**Exercise: adjusting the biaxial strain in the (001) plane to set the mean nearest-neighbour distance of ZnHgSeS (Pmm2)**

Using GPAW 26.7.0 with r2SCAN, we search for the biaxial strain in the (001) plane at which the mean nearest-neighbour distance of ZnHgSeS (Pmm2) equals 2.418 Å within 0.002 Å. Calculations are possible at -3, -1.5, 0, +1.5 and +3 %, but not at any setting in between.

The first run, at 0 %, gives 2.437 Å. At this stage the value is too high. We know that stretching a crystal usually moves its atoms apart, so we move to -1.5 % and obtain 2.427 Å. From a straight line through the two most recent points, the target lies near -2.9 %. At -3 %, the nearest available setting, the result is 2.418 Å. This is within the tolerance, so the search stops here.

The following table gathers the runs described above, listed in the order they were done.

| strain (%) | mean nearest-neighbour distance (Å) |
|---|---|
| 0 | 2.437 |
| -1.5 | 2.427 |
| -3 | 2.418 |